We sought, among 8 crystals of space group Pmm2, one with a maximum zone-centre phonon frequency without LO shift of 663.8 cm⁻¹, within 30.0 cm⁻¹. The maximum zone-centre phonon frequency without LO shift was calculated for one candidate at a time, using PET-OMAD-S+D3(BJ) in UPET 0.3.1. Below, the candidates are listed together with their mean nearest-neighbour distance, taken from earlier calculations.

```json
[
  {"candidate": "SrPbAsI", "mean nearest-neighbour distance (Å)": 2.891},
  {"candidate": "GaB3P2N2", "mean nearest-neighbour distance (Å)": 1.605},
  {"candidate": "TiWO5", "mean nearest-neighbour distance (Å)": 1.864},
  {"candidate": "MgZn5Te6", "mean nearest-neighbour distance (Å)": 2.610},
  {"candidate": "MgZn5S6", "mean nearest-neighbour distance (Å)": 2.308},
  {"candidate": "MgZn5Se6", "mean nearest-neighbour distance (Å)": 2.424},
  {"candidate": "W2SeS3", "mean nearest-neighbour distance (Å)": 2.408},
  {"candidate": "Cd4TeSe2S", "mean nearest-neighbour distance (Å)": 2.595}
]
```

The choice of the next candidate was based on earlier results for crystals of space group Pmm2, in which a larger mean nearest-neighbour distance mostly accompanies a lower maximum zone-centre phonon frequency without LO shift. For Cd4TeSe2S, the first candidate, the calculated maximum zone-centre phonon frequency without LO shift is 264.5 cm⁻¹. The result falls short of the target. Moving to a smaller mean nearest-neighbour distance, we calculated MgZn5S6 (2.308 Å) and obtained 387.3 cm⁻¹. Following the linear estimate of about 1.662 Å for the mean nearest-neighbour distance, the next candidate was GaB3P2N2 (1.605 Å), which yields 1454.9 cm⁻¹. With the value above the target, we turned to TiWO5, whose mean nearest-neighbour distance is larger at 1.864 Å, giving 951.3 cm⁻¹. With the results in hand and the search rule applied, the wanted crystal is expected to have a mean nearest-neighbour distance between 1.864 Å and 2.308 Å. Among the candidates not yet tried, none lies in that range, and the search therefore ends here. The closest value was found for MgZn5S6, namely 387.3 cm⁻¹.